At which strain along [0001] under uniaxial stress does the minimum direct gap of AlInCu2O4 (R-3m) come to 1.17 eV, within 0.02 eV? Calculations with PBEsol in Quantum ESPRESSO answer this. Calculations can be carried out for 0, +1, +2 and +3 % only, and at no other setting.

Run 1 at 0 %: 1.37 eV. First run at an extreme setting: value too high. Remaining settings are all on one side. Next run: +1 %, result 1.29 eV. The last step went in the right direction but not far enough. The next run is at +2 %, further on. It gives 1.22 eV. From a straight line through the two latest results, the target falls at roughly +2.7 %. The closest available setting is +3 %. It yields 1.14 eV. The results for the adjacent settings +2 % and +3 % enclose 1.17 eV, yet each lies outside the tolerance. The closest result belongs to +3 % and amounts to 1.14 eV. Joining the two results by a straight line gives an estimate of about +2.6 % for the target.